Here I looked for the biaxial strain in the (0001) plane that gives WMoSe4 (P-6m2) a density of 7.97 g/cm³, allowing a deviation of 0.01 g/cm³. All runs used rev-vdW-DF2 in CP2K 2026.2. Keep in mind that we can only run the calculations at -0.8, 0, +0.8 and +1.6 %, so the answer has to be one of those settings.

A first run at 0 % gives 7.87 g/cm³. The current result is too low, and stretching a crystal usually lowers its density. Putting those two together, the next setting to try was −0.8 %. It gave 7.97 g/cm³. Since this is within the tolerance, the search is finished, with two runs in total.